## Locating a target ionisation energy for SiGe (zinc blende) by scanning the thickness of a hydrogen-capped film with (110) faces

We determine the thickness of a hydrogen-capped film with (110) faces at which the ionisation energy of SiGe (zinc blende) reaches 4.615 eV within 0.020 eV, using RPBE calculations in GPAW 26.7.0. The accessible settings are limited to 4, 6, 7.9 and 9.9 Å.

The first run, at 6 Å, gives 4.739 eV. The value exceeds the target. Since a single run gives no direction, we try 4 Å next, obtaining 5.024 eV.

The wrong direction was taken last time. A run at 9.9 Å returns 4.538 eV. The target lies between the results at 6 Å and 9.9 Å, so 7.9 Å is tried next. It gives 4.607 eV. Since this matches the target of 4.615 eV within the tolerance, no further runs are needed.